Finding the biaxial strain in the (0001) plane at which PtSnS4 (P3m1) reaches a target band gap

Here the biaxial strain in the (0001) plane is varied until the calculated band gap of PtSnS4 (P3m1) lies within 0.010 eV of 1.907 eV. All runs use PBE0 in PySCF. These calculations start from structures relaxed in a preceding step with PBE+D3(BJ). Calculations are limited to a fixed set of settings, namely -0.8, 0, +0.8 and +1.6 %.

The first run, at 0 %, gives 2.060 eV.

Because the result is too high and one run cannot tell which way to go, -0.8 % is tried as a second setting, giving 2.150 eV.

A linear estimate based on the last two runs gives about +1.36 %, and the run at the nearest available setting, +1.6 %, results in 1.904 eV.

This result lies within the tolerance around the target of 1.907 eV, so the search stops here after three runs.